# Search over biaxial strain in the (111) plane for a target density of Rb2MnF6 (Fm-3m)

I wanted to find the biaxial strain in the (111) plane at which the density of Rb2MnF6 (Fm-3m) reaches 3.548 g/cm³, within 0.006 g/cm³, using PET-OMat-S+D3(BJ) calculations in UPET 0.3.1. Calculations can be carried out at -1.6, -0.8, 0, +0.8 and +1.6 % and at no other setting.

Starting point: -0.8 %, result 3.611 g/cm³.

At this point the result is too high. I know that stretching a crystal usually lowers its density, so the next setting to try is +0.8 %. It gave 3.548 g/cm³.

The result lies within the tolerance of the target, so no further runs are needed.